Among 10 films with (0001) faces, we are looking for a surface energy of 0.4 J/m², within 0.1 J/m², calculating one candidate after another with MEAM in LAMMPS. Here is the mean nearest-neighbour distance of every candidate, as found in earlier calculations.

```
candidate       crystal structure    film  mean nearest-neighbour distance (Å)
TiNi3(0001)              P6_3/mmc   6.2 Å                                 2.50
FeCo2(0001)             CdI2 type  18.5 Å                                 2.49
MnFe2Ni9(0001)              P-3m1  12.1 Å                                 2.48
Ni(0001)                      hcp  10.0 Å                                 2.47
Fe4CoNi2(0001)               R-3m   5.7 Å                                 2.38
Ag(0001)                 P6_3/mmc   4.8 Å                                 2.80
Li(0001)                     R-3m  14.9 Å                                 3.05
Ir(0001)                      hcp  11.1 Å                                 2.71
CoCu2(0001)                 P-3m1  12.7 Å                                 2.52
Cu(0001)                      hcp  10.3 Å                                 2.52
```

Earlier results for films with (0001) faces show that those with a larger mean nearest-neighbour distance mostly have a lower surface energy. We use this to guide the choice.

Starting with Cu(0001), we get a surface energy of 1.2 J/m².

Too high. Going to a larger mean nearest-neighbour distance, we tried Ir(0001) (2.71 Å) and got 2.8 J/m².

For Ir(0001) the result moved away from the target, which shows that the mean nearest-neighbour distance alone does not settle it. The search continues. To bring the value down to the target, we chose a crystal with a larger mean nearest-neighbour distance, namely Li(0001) at 3.05 Å. The result is 0.4 J/m².

So this is the crystal we were looking for, and the search ends after three runs.